Which of 10 crystals that contain zirconium has a band gap of 0.53 eV, within 0.02 eV? To answer this, LDA calculations are run in Quantum ESPRESSO on one candidate after another. The geometries were taken from an earlier relaxation with PBE+D3(BJ). The following table gives the mean atomic mass of each candidate, which is known beforehand.

```
candidate	mean atomic mass (u)
ZrHfS4 (C2/m)	66.3
ZrSn4Se2S8 (P3m1)	65.4
ZrHf3Se4S4 (Pm)	89.2
ZrS2 (CdI2 type)	51.8
ZrTe2 (CdI2 type)	115.5
ZrSnSeS3 (P3m1)	64.2
ZrTeSe (P3m1)	99.3
Zr3HfSe8 (P-3m1)	90.3
ZrSe2 (CdI2 type)	83.1
ZrS3 (P2_1/m)	46.9
```

Among crystals that contain zirconium, earlier results show that those with a higher mean atomic mass mostly have a smaller band gap. This trend guided the choice of candidates.

Starting with ZrTe2, the calculated band gap is 0.00 eV.

With the result too low, ZrSe2 is chosen next for its lower mean atomic mass of 83.1 u. It gives 0.00 eV.

This is too low, so a crystal with a lower mean atomic mass is tried next: ZrS3, whose mean atomic mass is 46.9 u. It gives 0.88 eV.

A straight line through the last two results puts the target at a mean atomic mass of about 61.3 u. Of the remaining candidates, ZrSnSeS3 comes nearest, with 64.2 u, and it gives 0.34 eV.

A linear estimate from the two most recent results places the target near a mean atomic mass of 58.1 u. Among the crystals left, ZrS2, with 51.8 u, is closest and yields 0.52 eV.

This value meets the target within the tolerance, so this crystal is the one being looked for.